### Tuning the transverse strain of SiC (zinc blende) by strain along [110] under uniaxial stress

This section locates, by SevenNet-l3i5 calculations in SevenNet, the strain along [110] under uniaxial stress for which the transverse strain of SiC (zinc blende) equals -0.63 % within 0.07 %. Calculations are available only at -3, -1.5, +1.5 and +3 %.

We begin at +1.5 %, which gives -0.34 %.

The value so far is too high. Since a crystal that is stretched in one direction usually shrinks across it, the next run used +3 %, which gave -0.67 %.

The result meets the target of -0.63 % within the tolerance, ending the search after two runs.

By interpolating between the runs, we estimate that exactly -0.63 % corresponds to about +2.82 %.